The aim is to find the pressure at which Li2O (antifluorite) has a minimum direct gap of 6.41 eV, to within 0.02 eV. Each trial setting is calculated with r2SCAN using Quantum ESPRESSO. Runs are available at 0, 1.5, 3, 4.5 and 6 GPa and at no other settings.

A first calculation at 0 GPa returns 6.17 eV. With the starting setting at the edge of what is available and its result below the target, the search can only proceed in one direction. It moves to 1.5 GPa, where the calculation returns 6.30 eV. Fitting a straight line through the last two runs, we expect the target near 2.8 GPa. The closest setting available is 3 GPa, and there the result is 6.41 eV. The result is close enough to the target of 6.41 eV, and no further runs are needed.